The task is to identify which of 13 crystals of space group P-6m2 has a density within 0.070 g/cm³ of 5.204 g/cm³, calculating the density with r2SCAN+D4 in the unnamed plane-wave code for one candidate at a time. The mean atomic mass of each candidate is known in advance:

```
candidate,mean atomic mass (u)
Ga2TeSe,87
AlB2As3,46
Ga2SeS,63
GaInSeS,74
GaBSbN,54
B2PN,17
Al4SbPS3,40
GaBPN,31
GaBAsN,42
Al2TeSe,65
AlB2Sb3,69
In2SeS,85
Ga2PN,46
```

Earlier results for crystals of space group P-6m2 show that those with a higher mean atomic mass mostly have a higher density. This guides the choice of candidates.

First, GaInSeS is calculated. Its density is 4.800 g/cm³.

Too low. Next is In2SeS, whose mean atomic mass is higher at 85 u. Result: 4.998 g/cm³.

The result falls short of the target. Moving to a higher mean atomic mass, we take Ga2TeSe (87 u), which gives 5.194 g/cm³.

With this result the crystal in question is found, after three runs.